Which of the crystals of three elements has the effective electron mass we want

The task is to find, among 11 crystals of three elements, a crystal with an effective electron mass of 0.117 mₑ, to within 0.020 mₑ, calculating one candidate at a time with GLLB-SC in GPAW 26.7.0. The starting point is a set of structures relaxed with LDA, a different method from the one behind these results. The earlier calculations give us the band gap of every candidate, as the table shows:

| candidate | band gap (eV) |
|---|---|
| Zn4SeS3 (P3m1) | 3.1 |
| InAlN2 (Pmc2_1) | 2.7 |
| Cs2HfF6 (P-3m1) | 12.1 |
| CaTiO3 (P4mm) | 4.4 |
| ZrSi5N8 (I-4) | 5.8 |
| Zn3TeS2 (P3m1) | 1.0 |
| Tl2TeCl6 (Fm-3m) | 3.5 |
| Si2Ge3Sn (Imm2) | 0.5 |
| BaTiO3 (P4mm) | 3.9 |
| Sr2CaF6 (P-3m1) | 13.1 |
| GaInN2 (Pmc2_1) | 1.5 |

Among earlier results for crystals of three elements, those with a larger band gap mostly have a larger effective electron mass, so that is what guides the choice here.

The first candidate is Sr2CaF6, with an effective electron mass of 0.579 mₑ.

The result is too high, so a crystal with a smaller band gap comes next: ZrSi5N8, with a band gap of 5.8 eV. It gives 0.473 mₑ.

The value lies above the target. A crystal with a smaller band gap should help, so GaInN2 (1.5 eV) is next, giving 0.122 mₑ.

So this is the crystal we were looking for.